At which strain along [111] under uniaxial stress does the volume per atom of GePb (zinc blende) come to 31.56 Å³, within 0.03 Å³? This is answered with r2SCAN+rVV10 in VASP 6.6.1. The available runs are limited to -1.6, -0.8, 0, +0.8 and +1.6 %.

The first run, at 0 %, gives 31.78 Å³. The result so far is too high. Since stretching a crystal usually gives it more volume, the next setting is -0.8 %. It gives 31.64 Å³. A straight line through the last two runs reaches the target at about -1.26 %. The nearest setting available is -1.6 %. It gives 31.49 Å³. No setting meets the target of 31.56 Å³. It lies between the results for -1.6 % and -0.8 %, which are neighbours. Both miss the tolerance. The nearest result is 31.49 Å³, from -1.6 %. Linear interpolation puts the target at about -1.23 %.